The minimum optical phonon frequency of WMoTe4 (P-6m2) depends on the pressure. Target: 36.18 cm⁻¹, tolerance 0.80 cm⁻¹. Each run is a rev-vdW-DF2 calculation in VASP. The calculations cover 0, 1.5, 3, 4.5 and 6 GPa. No other settings are available.

First run, at 0 GPa: 23.70 cm⁻¹.
Run one was made at an extreme setting and came out too low. That leaves settings on one side only. 3 GPa is next, with a result of 32.89 cm⁻¹.
By a straight line through the last two results, the target lies at about 4.1 GPa. Closest setting: 4.5 GPa. It gives 36.39 cm⁻¹.
The result is close enough to 36.18 cm⁻¹. The search ends here, after three runs.